**Which share of C replaced by Ge gives SiC (zinc blende) the mean nearest-neighbour distance we want**

This search looks for the share of C replaced by Ge that gives SiC (zinc blende) a mean nearest-neighbour distance of 1.88 Å, within 0.03 Å. All runs use PET-OMat-S in UPET. Runs can only be done at the following settings: 0, 25, 50, 75 and 100 %.

The first result, at 75 %, is 2.16 Å. That is too high, and from one run we cannot tell which way to go, so the second run is at 50 %. It gives 2.08 Å. The step helped but did not get us there, so we push on to 25 %, which gives 2.00 Å. Going further in the same direction, the run at 0 % gives 1.89 Å. This is close enough to the target of 1.88 Å, which ends the search after four runs.